The question addressed here is what biaxial strain in the (11-20) plane gives Zr3CN2 (P-3m1) a volume per atom of 12.525 Å³, to within 0.030 Å³. Each step is a calculation with PET-OMat-S, carried out in UPET. The available settings are limited to -1.5, -0.75, 0, +0.75 and +1.5 %.

Run 1 is at +1.5 % and gives 12.722 Å³. It is known that stretching a crystal usually gives it more volume. As the value at this point was too high, +0.75 % was chosen next and returned 12.593 Å³. Still short of the target, though heading the right way. Continuing to 0 % gives 12.468 Å³. Between the neighbouring settings 0 % and +0.75 % the result passes through 12.525 Å³, but no available setting lands within the tolerance. The best is 0 %, which gave 12.468 Å³. By linear interpolation the target would be reached at about +0.34 %.